Which strain along [1-100] under uniaxial stress gives the wanted volume per atom for BN (wurtzite)

This search looks for the strain along [1-100] under uniaxial stress that gives BN (wurtzite) a volume per atom of 5.878 Å³. The tolerance is 0.007 Å³. Each run uses LDA in VASP 6.6.1. Settings are fixed in advance. They are -1, 0, +1 and +2 %, and runs are possible at these only.

The search starts at 0 %. The result is 5.780 Å³. So far the result is too low. Since stretching a crystal usually gives it more volume, the search moves to +1 %. That run gives 5.827 Å³. A straight line through the last two runs reaches the target at about +2.1 %. The nearest available setting is +2 %. It gives 5.874 Å³. The target is met. The search ends here, after three runs.